### Search among crystals that contain magnesium for a target band gap

The task is to find which of 13 crystals that contain magnesium has a band gap of 1.14 eV, to within 0.10 eV. The band gap is calculated for one candidate at a time with LDA in CP2K. The formation energy of each candidate is known from earlier calculations and is listed below.

| candidate | structure | formation energy (eV/atom) |
|---|---|---|
| MgZn2S3 | P3m1 | -1.09 |
| Mg7SeS6 | Imm2 | -1.40 |
| Mg5Se2S3 | R3m | -1.32 |
| Mg3GeO4 | Cm | -2.32 |
| MgZr2O5 | Cmcm | -3.51 |
| KYMgN2 | P-4m2 | -0.88 |
| MgSnO2 | I4mm | -1.94 |
| Mg2SiO4 | I4/mmm | -2.72 |
| Mg3ZnTeS3 | Amm2 | -1.13 |
| Mg4SbI2N | I-4m2 | -0.56 |
| CaMgCo4O8 | Amm2 | -1.75 |
| MgSiN2 | I-42d | -1.47 |
| MgCuPCl | R3m | -0.67 |

Among crystals that contain magnesium, a higher formation energy has generally gone with a smaller band gap in earlier results, and the search is steered accordingly. We began with MgSnO2, which gives 1.76 eV. The value exceeds the target. We therefore moved to MgSiN2, whose formation energy is higher at -1.47 eV/atom, and obtained 3.51 eV. The result for MgSiN2 moved away from the target, contrary to the rule of thumb, so the formation energy is not the only factor at work. Being too high, this points towards a higher formation energy. The candidate MgCuPCl, with a formation energy of -0.67 eV/atom, gives 0.00 eV. The straight line through the two latest results meets the target at a formation energy of about -0.93 eV/atom. Among the remaining crystals KYMgN2, with -0.88 eV/atom, is closest, and its result is 1.13 eV. This is the crystal sought, and the search ends after four runs.